The question here is at which share of As replaced by P the mean nearest-neighbour distance of AlGaIn2As4 (P-42m) reaches 2.489 Å, within 0.004 Å. We answer it with PBEsol+D3(BJ) calculations in GPAW. The available settings are limited to 0, 25, 50, 75 and 100 %.

Starting at 100 %, the result is 2.400 Å.
The first run already used a setting at one end of the range, and its result came out too low. That leaves only the settings on one side, so the next run uses 75 %, which gives 2.414 Å.
That moved toward the target without reaching it. The next run is further on, at 25 %, and gives 2.444 Å.
Still short of the target, though closer. Going further, to 0 %, we obtain 2.488 Å.
This is close enough to the target, and no further runs are needed.